The question here is at which thickness of a film with (100) faces the work function of OsO2 (rutile) reaches 5.328 eV, within 0.005 eV. We answer it with PBEsol calculations in VASP 6.6.1. Keep in mind that runs are possible only at 4.5, 6.7, 8.9 and 11.2 Å, and at no other setting.

The first run is at 11.2 Å, and it gives 5.434 eV.

Since the first run sat at one end of the range and its value was already too high, there is only one direction left to go. So we move to 8.9 Å, which gives 5.404 eV.

We keep going in the same direction, to 4.5 Å, since the last step didn't reach the target. The result is 5.328 eV.

That falls within the tolerance, so we are done.